Using LDA in CP2K, I searched for the biaxial strain in the (0001) plane at which the calculated band gap of MoTeS (R3m) equals 0.271 eV to within 0.009 eV. Calculations can be carried out only at the following settings: -3, -1.5, 0 and +1.5 %.

I started the search at 0 %, which gave 0.303 eV. The result is too high, but one point cannot show the direction of change, so I added a run at -1.5 %. This gave 0.360 eV. From a linear estimate through the last two points, the target should lie at roughly +0.8 %. I chose +1.5 % as the nearest available setting, which gave 0.268 eV. With 0.268 eV at +1.5 %, the target of 0.271 eV is met after three runs in total.

The runs discussed so far are summarised below, in the order in which I made them.

```
strain (%)  band gap (eV)
0                   0.303
-1.5                0.360
1.5                 0.268
```